We want the biaxial strain in the (001) plane at which ZrHfO4 (Pmmn) has a strain normal to the plane of -0.7 %, to within 0.1 %, and we find it with MACE-MPA-0 calculations in MACE. Runs are possible at -1.6, -0.8, +0.8 and +1.6 %, and at no other settings.

The search opens at -1.6 %, with a result of 0.8 %. With the current value too high, we can use a simple physical fact. A crystal that is stretched in a plane usually gets thinner across it. Following this, the search moves to -0.8 % and obtains 0.4 %. On a straight line through the last two points, the target sits at about +1.40 %. The closest setting available is +1.6 %, with a result of -0.6 %. That is close enough, and the search ends.